One at a time, 8 crystals of space group P6_3/mmc that contain ruthenium are calculated with PBEsol in VASP 6.6.1 until one has an elastic constant C44 of 137.10 GPa, within 0.80 GPa. The table lists the formation energy for each candidate, taken from earlier calculations.

| candidate | formation energy (eV/atom) |
|---|---|
| Zr2RuC | -0.5036 |
| Ga3Ru2 | -0.0382 |
| Nb2RuC | -0.3777 |
| Zr2RuSi | -0.2743 |
| Zr2RuN | -1.0374 |
| Hf2RuC | -0.5917 |
| Zr2RuB | -0.2302 |
| Ti2RuC | -0.6104 |

Earlier results for crystals of space group P6_3/mmc that contain ruthenium show that those with a higher formation energy mostly have a higher elastic constant C44. This guides the choice here, though the rule is drawn from crystals of space group P6_3/mmc that contain ruthenium only. First candidate: Hf2RuC. It gives 71.66 GPa. The result falls short. Choosing a higher formation energy leads to Zr2RuB (-0.2302 eV/atom), which gives 77.51 GPa. That is too low, so next comes a crystal with a higher formation energy: Ga3Ru2, at -0.0382 eV/atom. It gives 136.86 GPa. This is the crystal that was looked for, so the search ends here.